Which pressure brings the lattice parameter a of TaRuS4 (P2_1/c) to 5.843 Å? We accept anything within 0.007 Å. To find out, we run r2SCAN in VASP 6.6.1. Nothing between the listed points is computed. The available settings are 0, 5, 10 and 15 GPa.

The first run is at 0 GPa. It gives 5.933 Å. Right now we are too high. From physics, pressure usually shortens the lattice parameters. So the next run should use 5 GPa. That run gives 5.883 Å.

A linear estimate from the last two points puts the target near 9.0 GPa. We run at 10 GPa, the closest available setting. That gives 5.839 Å. This meets the target 5.843 Å within the tolerance. No more runs are needed.